Using CP2K with LDA, I determine at which share of S replaced by Te the volume per atom of Co3Ni3Sn4S4 (Cm) is 15.115 Å³, to within 0.200 Å³. The set of settings I can compute is fixed to 0, 25, 50 and 75 %, and no other setting can be checked.

Run 1 is at 75 %. It gives 18.193 Å³.

50 % is my second choice: the first run sat at one end of the available settings and returned a value that was too high, so the remaining options all lie on one side. The run with 50 % gives 16.460 Å³.

I estimate the target at about 31 % with a straight line through the previous two runs. Running at 25 %, the nearest setting, I obtain 15.712 Å³.

A straight line through the last two runs reaches the target at about 5 %. The nearest available setting is 0 %, which gives 14.978 Å³.

This is within the tolerance, so I stop here.